This section determines the pressure for which ZrTi3O8 (P2) has a density of 5.07 g/cm³, with a tolerance of 0.03 g/cm³. The calculations were done with SIESTA at the AM05 level. Only the settings 0, 5, 10 and 15 GPa can be run.

Run 1 at 15 GPa gives 5.30 g/cm³. So far the value is too high. It is known that pressure raises the density. The next setting is therefore 5 GPa, which gives 4.83 g/cm³.

A straight line through the last two runs reaches the target at about 10.1 GPa. The nearest available setting is 10 GPa, which gives 5.05 g/cm³. The deviation from the target is within the tolerance, which ends the search.